## A crystal of specified density of states near the Fermi level from crystals that contain indium

revTPSS calculations in VASP 6.6.1, one candidate at a time, seek a density of states near the Fermi level of 0.32 states/eV per atom (within 0.02 states/eV per atom) among 12 crystals that contain indium. The crystal structures were relaxed beforehand with PBEsol. The table gives the mean atomic mass, already known, for every candidate.

| candidate | mean atomic mass (u) |
|---|---|
| LuInAu2 (Heusler) | 171 |
| GaInSbAs (R3m) | 95 |
| MnInNiPt (F-43m) | 106 |
| InH2F (P4/mmm) | 34 |
| ZnAlIn (P4mm) | 69 |
| In2Au3Sb (C2/m) | 157 |
| LuInCu2 (Heusler) | 104 |
| LuInAg2 (Heusler) | 126 |
| InSi (I-4m2) | 71 |
| In2Au3Sb5 (R3m) | 143 |
| InBAsN (Pmm2) | 54 |
| In2TeS (R-3m) | 97 |

Earlier results for crystals that contain indium show that a higher mean atomic mass mostly goes with a higher density of states near the Fermi level. This guides the choice among the candidates.

The first candidate is GaInSbAs, with a density of states near the Fermi level of 0.10 states/eV per atom. To bring the value up, In2Au3Sb5 with a higher mean atomic mass (143 u) is calculated next: 0.58 states/eV per atom. A linear estimate from the last two results places the target near a mean atomic mass of 117 u. The closest remaining candidate is LuInAg2, at 126 u, giving 0.33 states/eV per atom. This crystal meets the target 0.32 states/eV per atom within the tolerance and ends the search after three runs.